**Finding a given mean nearest-neighbour distance among crystals of space group P4_32_12**

The aim is to identify, among 11 crystals of space group P4_32_12, a crystal with a mean nearest-neighbour distance of 2.3745 Å within 0.0500 Å, calculating the mean nearest-neighbour distance of one candidate after another with PBE in VASP. What is known beforehand is the mean atomic mass of each candidate, as given below.

```
candidate  mean atomic mass (u)
Sn                        118.7
TeO2                       53.2
Si                         28.1
TeS2                       63.9
GeO2                       34.9
SO2                        21.4
SiO2                       20.0
C                          12.0
TeSe2                      95.2
Ge                         72.6
CO2                        14.7
```

Among crystals of space group P4_32_12, a higher mean atomic mass has generally gone together with a larger mean nearest-neighbour distance in earlier results, which helps to decide which candidate to try. The search opens with SO2, for which the result is 1.4535 Å. To bring the result up, a crystal with a higher mean atomic mass is needed, and Ge, with a mean atomic mass of 72.6 u, gives 2.5183 Å. A straight line through the last two results puts the target at a mean atomic mass of about 65.7 u. Of the candidates left, TeS2 comes nearest, at 63.9 u, and gives 2.4146 Å. The value is close enough to the target of 2.3745 Å, so the search ends with this crystal.